At what biaxial strain in the (10-10) plane does SiC (wurtzite) reach a mean nearest-neighbour distance of 1.871 Å, to within 0.001 Å? Calculations with PET-OMat-S+D3(BJ) in UPET 0.3.1 answer this. We can run calculations at -2.25, -1.5, -0.75 and 0 % and at no other settings.

We start at 0 %, which gives 1.879 Å. So far the result is too high, and we know that stretching a crystal usually moves its atoms apart. That points to −1.5 % as the next setting. It gives 1.863 Å. A straight line through the last two runs reaches the target at about −0.75 %. The nearest available setting is −0.75 %, which gives 1.871 Å. That is close enough to the target of 1.871 Å, and the search stops after three runs.